Searching among crystals that contain selenium for a crystal with a target formation energy

Out of 10 crystals that contain selenium we seek one whose formation energy is -0.7839 eV/atom to within 0.0200 eV/atom, computing the formation energy for one candidate at a time with PBE in GPAW. The table gives the known mean atomic mass of all candidates.

```
candidate	mean atomic mass (u)
BeCdSeS (P3m1)	58.11
NaSbTeSe (R3m)	87.83
Zn2Hg2TeSe3 (Fmm2)	112.06
Na2SeO (P4/mmm)	35.24
Zn2Hg2Te3Se (Pm)	124.21
ZnCd2TeSe2 (Imm2)	95.96
Sc2GeSe4 (I-4m2)	68.35
Zn2Cd2Te3Se (Pmm2)	102.17
FeNiTeSe (P3m1)	80.28
InCuSe2 (Amm2)	84.08
```

Among crystals that contain selenium, a higher mean atomic mass has mostly gone together with a higher formation energy in earlier results. The search uses this as a guide.

Starting with Zn2Hg2Te3Se, the calculated formation energy is -0.3380 eV/atom. Because the last result exceeds the target, InCuSe2 is taken next for its lower mean atomic mass of 84.08 u. Its result is -0.3886 eV/atom. The value is too high, so the search turns to a lower mean atomic mass: Na2SeO, at 35.24 u, gives -0.7851 eV/atom. The result matches the target of -0.7839 eV/atom within the tolerance, and this crystal is the one sought. The search ends after three runs.